Tuning the mean nearest-neighbour distance of Na2Se (antifluorite) through the strain along [001] under uniaxial stress

To find the strain along [001] under uniaxial stress at which Na2Se (antifluorite) attains a mean nearest-neighbour distance of 2.9804 Å, within 0.0010 Å, we performed a series of PBE calculations with Quantum ESPRESSO. Since runs are possible only at -2, -1, 0, +1 and +2 %, the answer is restricted to these values.

We began at +1 %, where the calculation yields 2.9751 Å. It is known that stretching a crystal usually moves its atoms apart. As the current result was too low, this pointed to +2 % as the next setting, and the run there gave 2.9807 Å. This value lies within the tolerance, so the search was complete after two runs. If one interpolates between the runs, the target of exactly 2.9804 Å is reached near +1.95 %.